### Matching a wanted formation energy among crystals of three elements

Among 13 crystals of three elements, one is sought whose formation energy is -1.48 eV/atom, within 0.07 eV/atom. Each candidate is calculated in turn, using PBEsol in GPAW.

The table below lists the mean nearest-neighbour distance of each candidate. These values come from earlier calculations.

| candidate | mean nearest-neighbour distance (Å) |
|---|---|
| Zr2CN (R-3m) | 2.301 |
| GeSnTe2 (C2/m) | 2.996 |
| Mg3Zn2O5 (Immm) | 2.111 |
| In2AsP (Pm) | 2.569 |
| Na2CuCl3 (P-3m1) | 2.657 |
| Pd3Pt5Mo4 (C2) | 2.709 |
| InCo4Bi (P-6m2) | 2.472 |
| Na5LiS6 (Amm2) | 2.481 |
| Lu4CdPt (F-43m) | 2.904 |
| MgZn3Se4 (Cm) | 2.454 |
| In4SiPb (R3m) | 2.911 |
| AgAu2Sn (Pmm2) | 2.910 |
| MgHgSb (half-Heusler) | 2.947 |

The choice is guided by earlier results. For crystals of three elements, those with a larger mean nearest-neighbour distance mostly show a higher formation energy.

The search starts with MgHgSb. It gives -0.03 eV/atom. This lies above the target. A crystal with a smaller mean nearest-neighbour distance is tried next: InCo4Bi, at 2.472 Å. The result is 0.38 eV/atom. The result for InCo4Bi goes the wrong way. The mean nearest-neighbour distance is therefore not the only factor. The search continues. Since the value is above the target, Mg3Zn2O5 is chosen for its smaller mean nearest-neighbour distance of 2.111 Å. Its result is -2.21 eV/atom. A linear estimate from the last two results places the target near a mean nearest-neighbour distance of 2.213 Å. The closest remaining candidate is Zr2CN (2.301 Å). It gives -1.50 eV/atom. This crystal is the one sought. The search took four runs.